**Finding a crystal with a wanted formation energy among crystals of space group R3c**

Here we look for a crystal with a formation energy of −1.8160 eV/atom, within 0.1000 eV/atom, among 11 crystals of space group R3c. One candidate at a time is calculated with PBEsol using VASP. Here is the mean nearest-neighbour distance of every candidate, taken from earlier calculations:

| candidate | mean nearest-neighbour distance (Å) |
|---|---|
| RuBiO3 | 2.0983 |
| TiMnO3 | 1.9133 |
| VCrO3 | 1.9556 |
| TiAlO3 | 1.8989 |
| MgPbO3 | 2.0747 |
| Cu3SbS3 | 2.2651 |
| ZnGeO3 | 1.8998 |
| SiSnS3 | 2.2065 |
| ScGaO3 | 1.9601 |
| GaInO3 | 1.9796 |
| AlFeO3 | 1.8929 |

Among crystals of space group R3c, those with a larger mean nearest-neighbour distance have mostly shown a higher formation energy in earlier results. That rule guides the choice here.

The first candidate is RuBiO3, and its formation energy comes out as −1.0360 eV/atom. Because the result is too high, we choose GaInO3, whose mean nearest-neighbour distance of 1.9796 Å is smaller. Its result is −1.7882 eV/atom. This is the crystal we were looking for, so the search is finished.